Which of 12 crystals that contain iron has a mean nearest-neighbour distance of 2.302 Å, within 0.020 Å? The mean nearest-neighbour distance is calculated with PBEsol in VASP, one candidate at a time.

Known values of the mean atomic mass for all candidates:

| candidate | mean atomic mass (u) |
|---|---|
| FeCo (WC type) | 57.4 |
| ZnFe3 (Cu3Au type) | 58.2 |
| VFeSi2 (P2_1) | 40.7 |
| Li2FeO4 (Cmcm) | 19.1 |
| Fe2Pd (P6_3/mmc) | 72.7 |
| Ba2TaFeO6 (Fm-3m) | 60.7 |
| Al4FeHgSe8 (F-43m) | 71.2 |
| FeCoNi2 (Pmmm) | 58.0 |
| VFeB (P-62m) | 39.2 |
| MnIn2FeO6 (P-6m2) | 43.6 |
| Fe3Ni (Fm-3m) | 56.6 |
| TaFe2W (Heusler) | 119.1 |

Among crystals that contain iron, a higher mean atomic mass has mostly gone with a larger mean nearest-neighbour distance in earlier results, and the search uses this as a guide.

Starting with TaFe2W, the result is 2.599 Å.

The result is too high. A crystal with a lower mean atomic mass follows, Fe2Pd at 72.7 u, and gives 2.462 Å.

The value is too high. With a lower mean atomic mass of 57.4 u, FeCo is next and gives 2.386 Å.

A linear estimate from the last two results points to a mean atomic mass of about 40.5 u. The closest remaining candidate is VFeSi2, at 40.7 u, which gives 2.303 Å.

The result lies within the tolerance, so this crystal is the one sought. The search took four runs.